The candidates are 13 crystals that contain lead. The goal is a minimum direct gap of 0.498 eV, within 0.080 eV. We calculate the minimum direct gap of one candidate after another, with optB88-vdW in VASP 6.6.1.

The table below gives the volume per atom for each candidate. The values come from earlier calculations.

| candidate | structure | volume per atom (Å³) |
|---|---|---|
| SiPbC2 | P-4m2 | 14.12 |
| Pb2SeS | P4/mmm | 28.39 |
| Pb2Bi2O7 | Fd-3m | 15.18 |
| SnPbO3 | cubic perovskite | 13.82 |
| Pb3SeS2 | P-3m1 | 27.71 |
| SnPb5TeSe5 | P3m1 | 30.23 |
| CdPbCl4 | P4/mmm | 25.87 |
| CdPbF4 | P4/mmm | 15.18 |
| GaPb2SbO6 | P4/mmm | 12.88 |
| PbZrO3 | cubic perovskite | 14.50 |
| Pb2SeS | R-3m | 28.19 |
| HgPb2SeS2 | P-3m1 | 25.95 |
| Pb3Te2Se | P-3m1 | 33.30 |

For crystals that contain lead, those with a larger volume per atom mostly have a smaller minimum direct gap. This guides the choice.

First candidate: Pb2Bi2O7. Result: 1.711 eV. That is too high. So a crystal with a larger volume per atom is next: HgPb2SeS2, with 25.95 Å³. It gives 0.715 eV. A straight line through the last two results puts the target at a volume per atom of about 28.30 Å³. Of those left, Pb2SeS (P4/mmm) comes nearest, with 28.39 Å³. It gives 0.364 eV. The last two results give a straight line. The target lies at a volume per atom of about 27.46 Å³. Of the candidates left, Pb3SeS2 is closest (27.71 Å³). It gives 0.456 eV. The result meets 0.498 eV. This is the crystal we sought, found after four runs.